Selecting a crystal with a prescribed effective hole mass from crystals that contain hafnium

This section searches 10 crystals that contain hafnium for an effective hole mass of 2.4 mₑ, with a tolerance of 0.1 mₑ. Each candidate is calculated in turn with HSE06 using VASP. Earlier calculations give the minimum direct gap of each candidate, listed in the following table.

| candidate | structure | minimum direct gap (eV) |
|---|---|---|
| HfSe2 | P4_2/nmc | 0.9 |
| HfS2 | Pca2_1 | 2.3 |
| Hf2SiGeO8 | I-4m2 | 7.0 |
| CaHfN2 | P4/nmm | 2.9 |
| HfSe2 | Pca2_1 | 1.9 |
| HfPbN2 | P4/nmm | 1.3 |
| HfO2 | P2_1/c | 5.7 |
| Zr2HfSiC4 | P3m1 | 1.7 |
| Ca2HfO4 | I4/mmm | 5.5 |
| HfCd4SiO8 | P2/m | 2.8 |

Earlier results for crystals that contain hafnium show that those with a larger minimum direct gap mostly have a larger effective hole mass. This guides the choice of candidates. The search starts with CaHfN2, whose effective hole mass comes out as 0.6 mₑ. Because the result is too low, Hf2SiGeO8 is calculated next. Its minimum direct gap of 7.0 eV is larger, and it yields 2.7 mₑ. From a linear estimate, the target corresponds to a minimum direct gap of about 6.4 eV. The search continues with HfO2, whose minimum direct gap of 5.7 eV is nearest, and obtains 2.4 mₑ. The crystal therefore meets the requirement, and no further candidate is examined.